# Tuning the density of states near the Fermi level of ScTaMo2 (P2/m) through the biaxial strain in the (001) plane

The question is at which biaxial strain in the (001) plane the density of states near the Fermi level of ScTaMo2 (P2/m) reaches 1.04 states/eV per atom, to within 0.01 states/eV per atom. Calculations with GPAW at the PBE level are used to answer it. Calculations are, however, available only at -2, -1, 0, +1 and +2 %, so the answer must be drawn from these settings alone.

A first calculation at 0 % produces 0.97 states/eV per atom. The value falls short of the target. Since one run alone does not reveal the direction of change, a further calculation is performed at −1 %, yielding 0.94 states/eV per atom. Drawing a straight line through the two most recent results, one expects the target at roughly +2.3 %. At +2 %, the nearest available setting, the value is 1.04 states/eV per atom. This agrees with the target of 1.04 states/eV per atom to within the tolerance, and the search ends after three runs.